Selecting a crystal with a set minimum direct gap from crystals that contain antimony

Among 8 crystals that contain antimony, the workflow seeks one with a minimum direct gap within 0.03 eV of 0.76 eV, calculating the minimum direct gap with PBEsol+U in SIESTA 5.4.2 for one candidate at a time. Crystal structures come from a prior relaxation with r2SCAN.

The mean atomic mass of each candidate is already known:

| candidate | mean atomic mass (u) |
|---|---|
| CaMnSbF (P4/nmm) | 59 |
| CuAgSb2O4 (Pmn2_1) | 60 |
| BaMnSbF (P4/nmm) | 83 |
| SrMnSbF (P4/nmm) | 71 |
| TaNbSb2O10 (Pm) | 48 |
| CuAgSb2Se4 (Pmn2_1) | 91 |
| MnPbSbF (P4/nmm) | 101 |
| CuAgSb2S4 (Pmn2_1) | 68 |

Among crystals that contain antimony, earlier results show that a higher mean atomic mass mostly goes with a smaller minimum direct gap. This guides the choice of candidates.

1. Starting with CuAgSb2S4, the result is 1.00 eV.
2. Next, with a higher mean atomic mass: BaMnSbF (83 u), giving 1.24 eV.
3. Against the rule of thumb, BaMnSbF moved the result away from the target. Mean atomic mass alone does not decide, and the search goes on. Since the value is too high, the next candidate is MnPbSbF, whose mean atomic mass is higher (101 u). Result: 0.46 eV.
4. A straight line through the last two results puts the target at a mean atomic mass of about 94 u. Of the remaining candidates, CuAgSb2Se4 comes nearest (91 u) and gives 0.75 eV.

This crystal is the match, found after four runs.